**Biaxial strain in its plane as a means of setting the band gap of HfSeS (single layer)**

The aim is to find the biaxial strain in its plane that brings the band gap of HfSeS (single layer) to 0.96 eV with a tolerance of 0.02 eV. Calculations are carried out at the PBE level in FLEUR MaX-R8.1. The calculations employ structures relaxed in advance with LDA. No settings other than 0, +0.75, +1.5 and +2.25 % were included in the calculations.

At 0 %, the first run returns 0.64 eV.

The starting setting lay at the end of the available range and produced a value that was too low. Only settings on one side are thus admissible, and +0.75 %, tested next, gives 0.75 eV.

A linear estimate based on the last two runs places the target near +2.18 %. The closest setting available is +2.25 %, which yields 0.95 eV.

The target is reproduced within the tolerance, and the search terminates at this point.